**The lattice parameter a of MoH (P4_2/mmc) as a function of share of H replaced by F**

For MoH (P4_2/mmc), we seek the share of H replaced by F giving a lattice parameter a of 2.960 Å, with a tolerance of 0.004 Å, from PET-MAD-S 1.6 calculations carried out in UPET 0.3.1. Calculations are available only at 0, 6.25, 12.5 and 25 %.

We begin at 6.25 %, which gives 2.940 Å. The value is too low. One run cannot indicate the direction, so we add a second run at 25 %, which gives 3.018 Å. From the last two runs, a linear estimate puts the target at about 11.1 %. The closest available setting is 12.5 %, which gives 2.961 Å. This value falls within the tolerance, and no further runs are needed.

All runs are collected in the table below, in the order of execution.

```
share replaced (%)  a (Å)
6.25                2.940
25                  3.018
12.5                2.961
```